Identification of a crystal with a specified band gap among crystals of space group P6_3/mmc that contain oxygen

This section describes a search among 12 crystals of space group P6_3/mmc that contain oxygen for a band gap of 0.69 eV, with a tolerance of 0.10 eV. Calculations are performed with PBE+D3(BJ) in GPAW, one candidate at a time. Earlier calculations provide the mean nearest-neighbour distance for each candidate. These values are collected below.

```
candidate    mean nearest-neighbour distance (Å)
K2Pb3C3O9F2                                 1.72
NiO2                                        1.88
TaO2                                        2.08
CuO                                         1.86
GaAgO2                                      2.04
GaCuO2                                      1.91
GaInO2                                      2.09
LiGaO2                                      1.84
LuAlO3                                      1.94
NbO2                                        2.07
AlInO3                                      1.95
LiO                                         1.80
```

The choice of candidates is guided by earlier results for crystals of space group P6_3/mmc that contain oxygen, in which a larger mean nearest-neighbour distance mostly goes with a smaller band gap. The first candidate is LiGaO2, for which a band gap of 2.74 eV is obtained. This result is above the target, so a crystal with a larger mean nearest-neighbour distance is taken next: GaAgO2, whose mean nearest-neighbour distance is 2.04 Å. It gives 0.59 eV. The target is thereby met within the tolerance, and this crystal is taken as the one looked for.